The task is to find the share of Sb replaced by As that brings the volume per atom of InSb (zinc blende) to 29.821 Å³, within 0.300 Å³. Calculations with PBEsol in VASP answer it. We restrict the search to 0, 25, 50, 75 and 100 %, since the setup allows runs at these settings only.

The first run, at 0 %, gives 34.696 Å³. At the outermost setting the first run gives a value that is too high. The remaining candidates all lie on one side, and the next run, with 50 %, gives 31.393 Å³. A linear estimate from the last two runs puts the target near 74 %. We run the nearest available setting, 75 %, and get 29.825 Å³. This lies within the tolerance, and the search closes after three runs.